To find which of 8 crystals of space group P1 has an effective hole mass of 0.474 mₑ within 0.080 mₑ, candidates are calculated one at a time with r2SCAN in VASP.

Earlier calculations provide the band gap for all candidates, shown in the table.

| candidate | band gap (eV) |
|---|---|
| Ba3SrMo4O16 | 4.404 |
| ScAlGa2In4O12 | 2.284 |
| MgZn2CdO4 | 1.346 |
| Al3Ga2InSb6 | 0.861 |
| Rb4B4Se5S7 | 2.256 |
| HfTi3Se8 | 0.396 |
| Rb2Au2I3Cl3 | 0.435 |
| AlIn5SbAs3P2 | 0.549 |

For crystals of space group P1, earlier results suggest that the effective hole mass is mostly larger where the band gap is larger. The choice of candidates follows this trend.

The calculation for Ba3SrMo4O16, the first candidate, gives 3.293 mₑ. The result is above the target. The next candidate, Al3Ga2InSb6, has a smaller band gap of 0.861 eV and gives 0.156 mₑ. A linear estimate places the target at a band gap of about 1.220 eV. The nearest candidate still available is MgZn2CdO4, with 1.346 eV, and its result is 0.782 mₑ. The search ended without a match. Judging by the results so far and the rule that guided the search, the wanted crystal should have a band gap between 0.861 eV and 1.346 eV, but none of the untried candidates falls in that range. The closest result was that of MgZn2CdO4, at 0.782 mₑ.